Calculations with LDA in Elk are used to determine the biaxial strain in the (0001) plane at which the minimum direct gap of HfSnS4 (P-3m1) equals 1.40 eV, within a tolerance of 0.01 eV. Before the present calculations, all structures were relaxed with PBE+D3(BJ). Runs are available at -0.8, 0, +0.8 and +1.6 % and at no other settings.

The run at 0 % serves as a starting point and gives 1.44 eV.

This lies above the target. A second run at +1.6 % is needed to establish the direction, and it gives 1.51 eV.

From the last two runs, a linear estimate gives about −0.91 %. The next run is made at −0.8 %, the setting closest to it, with the result 1.40 eV.

This agrees with the target of 1.40 eV within the tolerance, which concludes the search after three runs.